Here is a search problem. Which of these 12 crystals that contain potassium has a Young's modulus of 20 GPa to within 3 GPa? We answer it with UPET at the PET-OMat-S level, one candidate after another.

From earlier calculations we already know the mean nearest-neighbour distance of every candidate:

| candidate | mean nearest-neighbour distance (Å) |
|---|---|
| KNaGe7 (P3m1) | 2.8231 |
| KSbN2O8 (R-3) | 1.5570 |
| K2ReBr6 (Fm-3m) | 2.8087 |
| KZnF3 (cubic perovskite) | 2.2363 |
| KPdF3 (cubic perovskite) | 2.3278 |
| K3Fe2Cl7 (I4/mmm) | 2.6650 |
| KMgBi (P4/nmm) | 3.2577 |
| KScTeS (R3m) | 2.8708 |
| K2Hg3Ge2Se8 (C2) | 2.5578 |
| KPb2 (cubic Laves) | 3.5855 |
| K3Na3Cu6As4 (Cm) | 2.7065 |
| KEuZn5Pd5 (Cmm2) | 2.6970 |

Earlier results for crystals that contain potassium show that those with a larger mean nearest-neighbour distance mostly have a lower Young's modulus. We use this to guide the choice. We start with KZnF3, which gives 84 GPa. Since the result exceeds the target, the next candidate has a larger mean nearest-neighbour distance. This is KPb2 (3.5855 Å), which gives 2 GPa. Drawing a straight line through the last two points, we expect the target near a mean nearest-neighbour distance of 3.2893 Å. The closest candidate left is KMgBi, at 3.2577 Å. Its result is 30 GPa. At this point the exercise has a clear outcome. Following the rule, the wanted crystal should have a mean nearest-neighbour distance from 3.2577 Å to 3.5855 Å, but no untried candidate lies in that interval. Of the crystals we did compute, KMgBi came nearest, with 30 GPa. In all, the search took three runs.